Search for a target mean nearest-neighbour distance among crystals of space group F-43m

This section looks for a mean nearest-neighbour distance of 2.582 Å, to within 0.040 Å, among 14 crystals of space group F-43m. The mean nearest-neighbour distance of each candidate is computed separately with PET-OMat-S in UPET.

The mean atomic mass of each candidate is already known and is listed below.

| candidate | mean atomic mass (u) |
|---|---|
| TiCu4Mo | 66.33 |
| TaNbW2 | 160.38 |
| GeSn5N8 | 55.59 |
| ErNbMo4 | 107.33 |
| BaInCuH6 | 35.75 |
| GdMgHgPt | 144.31 |
| YMgCdAu | 105.65 |
| TiMnAlPt | 81.22 |
| SrTiCuH6 | 22.79 |
| Ta4GaSe8 | 109.64 |
| Li5SbO | 24.64 |
| BaNaZrBiO6 | 55.65 |
| MgScTlAg | 95.38 |
| ZnCrFeCo | 58.04 |

Among crystals of space group F-43m, a higher mean atomic mass has mostly gone with a larger mean nearest-neighbour distance in earlier results, and the search uses this as a guide. A first calculation for YMgCdAu gives 3.049 Å. The result exceeds the target. The next candidate therefore has a lower mean atomic mass: BaNaZrBiO6 (55.65 u), which gives 2.271 Å. A linear estimate from the last two results places the target near a mean atomic mass of 75.64 u. The closest remaining candidate is TiMnAlPt, at 81.22 u, with 2.611 Å. This crystal satisfies the tolerance and is the one looked for, and the search concludes after three runs.